## Biaxial strain in the (100) plane as a handle on the volume per atom of HfSnTeSe3 (Cm)

We look for the biaxial strain in the (100) plane that gives HfSnTeSe3 (Cm) a volume per atom of 27.17 Å³, within 0.05 Å³, using PBE+D3(BJ) calculations in VASP 6.6.1. The settings that can be run are 0, +1, +2 and +3 %, and nothing in between.

A first calculation at 0 % yields 26.81 Å³. So far the result is too low, and it is known that stretching a crystal usually gives it more volume. The search therefore continues with +2 % and obtains 27.28 Å³. With the target between the values at 0 % and +2 %, a run at +1 %, which lies between them, gives 27.05 Å³. The search ends without a match. The settings +1 % and +2 % are next to each other among those available, and 27.17 Å³ falls between their results, but neither result is within the tolerance. The nearest is +2 % at 27.28 Å³, and a linear interpolation puts the target at roughly +1.5 %.